At which strain along [111] under uniaxial stress does WO3 (ReO3 type) attain a mean nearest-neighbour distance of 1.9030 Å within 0.0004 Å? I address this question with r2SCAN in VASP. The settings available to me were -2.4, -1.2, 0, +1.2 and +2.4 %, and I have no results in between.

I start at 0 % and obtain 1.9039 Å. At this point my result was too high. It is known that stretching a crystal usually moves its atoms apart, so the next setting I chose was -2.4 %, and it yielded 1.9002 Å. Because the target falls between the values at -2.4 % and 0 %, the next run is at -1.2 %. The result is 1.9020 Å. I could not find a setting that reaches 1.9030 Å within the tolerance. The neighbouring settings -1.2 % and 0 % bracket the target, yet both miss it. I report 0 % as the closest, at 1.9039 Å, and a straight line between the two results crosses the target at roughly -0.6 %.